This section asks which of 11 crystals that contain zirconium reaches an electronic permittivity of 6.145, to within 0.090. Candidates are calculated one by one with r2SCAN in the unnamed plane-wave code. The candidates are listed below together with their band gap. Each value is taken from earlier calculations.

```
candidate                  band gap (eV)
ZrO2 (P2_1/c)                      4.155
ZrTiO4 (I4_1md)                    2.748
Cs2ZrI6 (Fm-3m)                    2.099
ThZr2O6 (C2/m)                     5.020
Zr2HfTiO8 (I-42m)                  3.910
PbZrO3 (P4mm)                      2.599
Ba2ZrPbO6 (Fm-3m)                  2.789
Zr2SiGeO8 (I-4m2)                  5.237
ZrHfS4 (Pc)                        1.349
PbZrO3 (cubic perovskite)          2.851
Zr2As3PS12 (Pm)                    1.423
```

The choice of candidates rests on earlier results for crystals that contain zirconium. In these, the electronic permittivity is mostly lower where the band gap is larger.

Ba2ZrPbO6 is calculated first. The result is 4.730. Since the result is too low, Zr2As3PS12 is chosen next for its smaller band gap of 1.423 eV. It yields 6.083. With this result, the target of 6.145 is met within the tolerance. The crystal sought has thus been found.